### Finding a crystal with a chosen electron affinity among single layers that contain nitrogen

We have 12 single layers that contain nitrogen. We want one with an electron affinity of 2.10 eV, give or take 0.10 eV. Each candidate is calculated in turn with PBEsol in VASP 6.6.1. For each candidate, earlier calculations provide the mean nearest-neighbour distance. These values are collected below.

```json
[
  {"candidate": "BiAsN2F2", "mean nearest-neighbour distance (Å)": 1.8206},
  {"candidate": "B6PN5", "mean nearest-neighbour distance (Å)": 1.4790},
  {"candidate": "BiSbN2F2", "mean nearest-neighbour distance (Å)": 2.0761},
  {"candidate": "Al3BN4", "mean nearest-neighbour distance (Å)": 1.6188},
  {"candidate": "Ga3As2N", "mean nearest-neighbour distance (Å)": 2.0053},
  {"candidate": "BiPN2F2", "mean nearest-neighbour distance (Å)": 1.6787},
  {"candidate": "B2SbN", "mean nearest-neighbour distance (Å)": 1.6506},
  {"candidate": "AlN", "mean nearest-neighbour distance (Å)": 1.7982},
  {"candidate": "AlB2N3", "mean nearest-neighbour distance (Å)": 1.5163},
  {"candidate": "Pb2BrN", "mean nearest-neighbour distance (Å)": 2.4468},
  {"candidate": "Al3P2N", "mean nearest-neighbour distance (Å)": 1.9577},
  {"candidate": "B3P2N", "mean nearest-neighbour distance (Å)": 1.5917}
]
```

Earlier results for single layers that contain nitrogen show a trend. Those with a larger mean nearest-neighbour distance mostly have a larger electron affinity. We use this to guide the choice.

We calculate BiAsN2F2 first. Its electron affinity is 3.64 eV. We are above the target. We pick a crystal with a smaller mean nearest-neighbour distance. That is B6PN5, with 1.4790 Å, and it gives 2.13 eV. The target was 2.10 eV. This crystal meets it, so the search stops here.